## Steering Ca2H2BrCl (P4mm) towards a target mean nearest-neighbour distance through the biaxial strain in the (001) plane

Our target is a mean nearest-neighbour distance of 2.4793 Å for Ca2H2BrCl (P4mm), within 0.0020 Å, and the setting to vary is the biaxial strain in the (001) plane. Each run is an r2SCAN+D3(BJ) calculation in GPAW. The calculations can only be run at a fixed set of settings, however: -3, -2, -1 and 0 %.

A first calculation at 0 % comes out at 2.5103 Å.

So far the value is too high. Since stretching a crystal usually moves its atoms apart, the next setting to try is -2 %, which gives 2.4886 Å.

Drawing a straight line through the two most recent results puts the target near -2.9 %. We run at -3 %, the closest setting on offer, and get 2.4783 Å.

This falls within the tolerance of the target, and the search ends after three runs.